Which of the crystals that contain bismuth has the required transverse speed of sound?

Which of 10 crystals that contain bismuth has a transverse speed of sound of 2.65 km/s, to within 0.03 km/s? The transverse speed of sound is calculated with MACE-MPA-0+D3(BJ) in MACE, one candidate at a time. The following table lists the mean nearest-neighbour distance of the candidates, as found in earlier calculations.

```
candidate          structure  mean nearest-neighbour distance (Å)
AlFeBi2O6                 R3                               2.0210
AlInBi2                F-43m                               2.7967
YBiSbBrO4             I4/mmm                               2.3308
LuV2BiO8                 I-4                               1.8563
Sr2TaBiO6               C2/m                               2.1360
NbBiO4                  P2/c                               2.0101
BaSrBi4O12              P2/m                               2.1992
GaBiO3      cubic perovskite                               2.0993
YBiS2O                P4/nmm                               2.4798
K2BiSbO4                  C2                               2.2234
```

Earlier results for crystals that contain bismuth show that those with a larger mean nearest-neighbour distance mostly have a lower transverse speed of sound. We use this to guide the choice.

1. For the first candidate, LuV2BiO8, we obtain a transverse speed of sound of 2.78 km/s.
2. The result is above the target. The next candidate should have a larger mean nearest-neighbour distance, and NbBiO4, at 2.0101 Å, gives 2.65 km/s.

This is the crystal we were looking for, so the search ends here.